# Reaching a target maximum zone-centre vibration frequency in LiF (rock salt) by adjusting the share of F replaced by H

The target is a maximum zone-centre vibration frequency of 1007.24 cm⁻¹ for LiF (rock salt), with a tolerance of 5.00 cm⁻¹. Runs with PBEsol in VASP 6.6.1 are made at different values of the share of F replaced by H until it is met. Runs can be carried out at 0, 33.3, 50, 83.3 and 100 %, and at no other setting.

The initial run is made at 83.3 % and gives 1039.08 cm⁻¹.

The target lies below this value. A second run at 33.3 % is needed to see which way the value moves. It returns 992.03 cm⁻¹.

A linear estimate based on the two most recent runs gives about 49 %. The nearest setting available is 50 %, and the result there is 1004.94 cm⁻¹.

The target of 1007.24 cm⁻¹ is thus met within the tolerance. The search ends after three runs.